The mean nearest-neighbour distance of 13 crystals that contain gallium is calculated one by one with PBE (SIESTA) until one reaches 2.054 Å within 0.020 Å. Candidates with their known mean atomic mass:

| candidate | mean atomic mass (u) |
|---|---|
| GaInBAs3 (P3m1) | 70.02 |
| YGaO3 (P3m1) | 41.33 |
| AlGaSbN (P-6m2) | 58.12 |
| AlGaPN (R3m) | 35.42 |
| ScGaO3 (R32) | 32.54 |
| Ga4As3P (P-43m) | 66.83 |
| GaInCdO4 (Imma) | 51.56 |
| AlGaAsP3 (P3m1) | 44.09 |
| Ga2NiPt (P4/mmm) | 98.30 |
| AlGa2SbN2 (P3m1) | 52.70 |
| AlGaMo6 (Pm-3) | 84.05 |
| GaIn10Sn (C2) | 111.39 |
| Al3Ga2InP6 (Cm) | 43.42 |

Among crystals that contain gallium, those with a higher mean atomic mass have mostly had a larger mean nearest-neighbour distance in earlier results, so the search uses mean atomic mass as a guide.

1. Run 1, AlGaMo6: mean nearest-neighbour distance 2.557 Å.
2. Above target. The next candidate, GaInCdO4, has a lower mean atomic mass of 51.56 u and returns 2.097 Å.
3. Above target, so lower mean atomic mass next: Al3Ga2InP6, mean atomic mass 43.42 u, gives 2.406 Å.
4. Al3Ga2InP6 moved the result away from the target, against the rule of thumb. Mean atomic mass does not decide alone. Search continues. Since the result was too high, we chose ScGaO3, with a lower mean atomic mass of 32.54 u. It gave 2.019 Å.
5. Estimate by straight line: mean atomic mass ≈ 33.52 u. Next AlGaPN (35.42 u): 2.060 Å.

That meets the target of 2.054 Å, so this crystal is the one looked for. Stopped after five runs.